Setting the lattice parameter a of GeSiC2 (R3m) by pressure

The question is at which pressure the lattice parameter a of GeSiC2 (R3m) reaches 3.123 Å, within 0.002 Å. I answered it with PBE+D3(BJ) calculations in VASP. At the moment the only settings I can compute are 0, 1.5, 3 and 4.5 GPa.

Starting at 0 GPa, I got 3.159 Å. The current value is too high. The relevant fact here is that pressure usually shortens the lattice parameters. Following it, the next setting is 3 GPa. That run gives 3.133 Å.

A straight line through the last two runs reaches the target at about 4.2 GPa. The nearest available setting is 4.5 GPa, which gives 3.124 Å. That is within the tolerance, so the search stops here.

Here are all the runs, in the order I made them.

```
pressure (GPa),a (Å)
0,3.159
3,3.133
4.5,3.124
```